### Matching a wanted bulk modulus within crystals that contain rubidium

This search runs through 11 crystals that contain rubidium one by one. It stops at a bulk modulus of 16.7 GPa, within 0.7 GPa. All calculations use PET-MAD-S 1.6 in UPET 0.3.1. The table lists the mean nearest-neighbour distance for each candidate. The values come from earlier calculations.

| candidate | mean nearest-neighbour distance (Å) |
|---|---|
| RbSr2AsI2 (P-6m2) | 3.3549 |
| RbI3 (I4/mmm) | 3.4145 |
| CsRbSnF6 (P3m1) | 2.2125 |
| RbTlTe (Pnma) | 3.3453 |
| CsRbCaZnBr6 (F-43m) | 2.8895 |
| RbAsTe2 (P4/mbm) | 3.0235 |
| RbKCu6S4 (Cm) | 2.4351 |
| RbLi2Au3 (P-3m1) | 2.7677 |
| Cs3RbF4 (Cmmm) | 2.9267 |
| CsRbCl2 (P4/mmm) | 3.4730 |
| Cs3RbI2Br2 (R-3m) | 3.6846 |

The choice is guided by earlier results for crystals that contain rubidium. There, a larger mean nearest-neighbour distance usually means a lower bulk modulus.

The first candidate is Cs3RbF4. Its bulk modulus comes out at 25.3 GPa. Too high. RbTlTe, with a larger mean nearest-neighbour distance of 3.3453 Å, comes next. It yields 12.6 GPa. The result falls short of the target. So the search moves to a smaller mean nearest-neighbour distance, picking RbAsTe2 (3.0235 Å). The result is 16.6 GPa. RbAsTe2 gives 16.6 GPa. This meets the target, after three runs.